**Candidates from crystals of two elements for a required band gap**

Using PBEsol0 in VASP, calculate the band gap of 15 crystals of two elements one by one until one comes to 7.976 eV within 0.200 eV. Structures were relaxed beforehand with PBE. Before starting, the mean atomic mass of each crystal is available, as follows.

| candidate | structure | mean atomic mass (u) |
|---|---|---|
| GaN | wurtzite | 41.9 |
| SiO2 | rutile | 20.0 |
| SnO2 | rutile | 50.2 |
| Ag2O | Pn-3m | 77.2 |
| CdSe | zinc blende | 95.7 |
| MgTe2 | Pa-3 | 93.2 |
| HfO2 | fluorite | 70.2 |
| SnF2 | P4_12_12 | 52.2 |
| SrTe2 | Pa-3 | 114.3 |
| BeTe2 | Pa-3 | 88.1 |
| TiO2 | Pnma | 26.6 |
| AlP | zinc blende | 29.0 |
| TiO2 | fluorite | 26.6 |
| InN | wurtzite | 64.4 |
| Cu2O | Pn-3m | 47.7 |

For crystals of two elements, a higher mean atomic mass has mostly gone with a smaller band gap in earlier results. This guides the choice here.

For InN, taken first, the calculated band gap is 1.170 eV.

Going to a lower mean atomic mass because the value is too low: SiO2, mean atomic mass 20.0 u, result 7.933 eV.

This crystal meets the target of 7.976 eV. Search ended after two runs.